Matching a target formation energy within a set of crystals that contain barium

The task is to find, among 9 crystals that contain barium, a crystal with a formation energy of −2.239 eV/atom, within 0.080 eV/atom. Each candidate is calculated in turn with PBEsol in Quantum ESPRESSO.

For each candidate, the volume per atom is known from earlier calculations and appears below.

```
candidate           volume per atom (Å³)
Ba2Sr2P2O (I4/mmm)                  27.6
Ba2TiTaO6 (P4/mmm)                  13.1
BaGa2O4 (Cc)                        15.7
BaGaSnH (P3m1)                      23.3
BaCaZrTiO6 (P4mm)                   13.4
Ba3Nb2PbO9 (P-3m1)                  15.7
Ba2CuO3 (Immm)                      16.7
BaRu2PbO6 (P4/nbm)                  12.4
Ba2MgWSe6 (Fm-3m)                   25.9
```

In earlier results for crystals that contain barium, volume per atom and formation energy mostly rise together: a larger volume per atom tends to mean a higher formation energy. For Ba2MgWSe6, the first candidate, we obtain −1.032 eV/atom. Too high. We move to Ba2CuO3, whose volume per atom is smaller at 16.7 Å³, and get −2.040 eV/atom. With the result above the target, the next choice is BaGa2O4, which has a smaller volume per atom of 15.7 Å³. Its result is −2.270 eV/atom. This crystal is the one we were looking for, and the search stops here.